Target in-plane stress of SiO2 (P3_221): determination of the biaxial strain in the (0001) plane

At which biaxial strain in the (0001) plane does the in-plane stress of SiO2 (P3_221) reach −0.540 GPa, within 0.080 GPa? Calculations with non-SCC DFTB in DFTB+ 25.1 answer this. Calculations are available only at -1, -0.5, +0.5 and +1 %.

First run: −0.5 %, with −0.390 GPa. With the value too high and given that more stretching needs more tensile stress, the next run uses −1 %. It gives −0.805 GPa. Between the neighbouring settings −1 % and −0.5 %, the results pass the target −0.540 GPa without either coming within the tolerance. Setting −0.5 % comes closest, with −0.390 GPa. By linear interpolation the target would be reached at about −0.68 %.